## Biaxial strain in the (001) plane required for a target strain normal to the plane in NaVO3 (C2/c)

To find at which biaxial strain in the (001) plane the strain normal to the plane of NaVO3 (C2/c) comes to 0.817 %, within 0.090 %, we ran calculations with PBE in VASP. Calculations can be run only at the following settings: -2, -1, +1 and +2 %.

A first run at +2 % gives -0.937 %. The value so far is too low. Since a crystal that is stretched in a plane usually gets thinner across it, the next run moves to +1 %, which gives -0.458 %. The straight line through the last two points crosses the target at about -1.7 %. Running at -2 %, the closest available setting, gives 0.877 %. That result is close enough to 0.817 %, and the search stops.